## Screening crystals that contain phosphorus for a chosen longitudinal speed of sound

This search covers 14 crystals that contain phosphorus. The target is a longitudinal speed of sound of 4.03 km/s, within 0.10 km/s, and each candidate gets its own PET-OMat-S run in UPET.

Earlier calculations provide the following values of volume per atom for the candidates.

```
candidate     structure  volume per atom (Å³)
TaWMoP3            Amm2                 15.02
AlGaPN           Pmn2_1                 15.65
TiPN3              Amm2                 13.00
Al4GaP5             R3m                 20.88
NbMnP2            P-3m1                 14.73
Al4SbAsP2            Cm                 23.59
AlGaIn8As8P2         Pm                 27.79
Ta2V2Si4As3P       I4mm                 15.13
GaIn4As3P2          R3m                 27.23
In4As3P           I-42m                 28.83
AlSb2P3           P-3m1                 20.32
In3BP4            P-43m                 21.89
MnCrSbP            P3m1                 16.44
Nb3VP4             Pmm2                 15.55
```

In crystals that contain phosphorus, a lower longitudinal speed of sound mostly goes with a larger volume per atom, according to earlier results. This guides the search. We start with In3BP4, which gives 5.28 km/s. The value is above the target. We move to a larger volume per atom and try GaIn4As3P2 (27.23 Å³), which gives 4.28 km/s. Fitting a straight line to the last two results points to about 28.57 Å³ in volume per atom. Among those left, In4As3P is nearest with 28.83 Å³. Its result is 4.10 km/s. That is the crystal we were after. The search ends.